At which pressure does the lattice parameter b of W3MoTe8 (Pm) come to 3.483 Å, within 0.001 Å? Calculations with PBE+D3(BJ) in VASP 6.6.1 answer this. Only the settings 0, 0.5, 1, 1.5 and 2 GPa are available for this search.

Starting at 0 GPa, the calculation gives 3.487 Å.

So far the result is too high, and pressure usually shortens the lattice parameters. The next run therefore uses 0.5 GPa and yields 3.483 Å.

This result is close enough to 3.483 Å, and the search ends after two runs.